Finding the strain along [001] under uniaxial stress that gives Co3PdB2 (Fmm2) a chosen mean nearest-neighbour distance

Let's find the strain along [001] under uniaxial stress at which the mean nearest-neighbour distance of Co3PdB2 (Fmm2) hits 2.1486 Å, within 0.0010 Å. We use UPET with PET-OMat-S for each run. The list of possible settings is short: -3, -1.5, 0, +1.5 and +3 %. Nothing outside that list can be run.

A first run at 0 % gives 2.1618 Å. Here the physics tells us where to go: stretching a crystal usually moves its atoms apart. Our value is too high, so we step to −3 % and get 2.1488 Å. This result is close enough to the target of 2.1486 Å, which ends the search.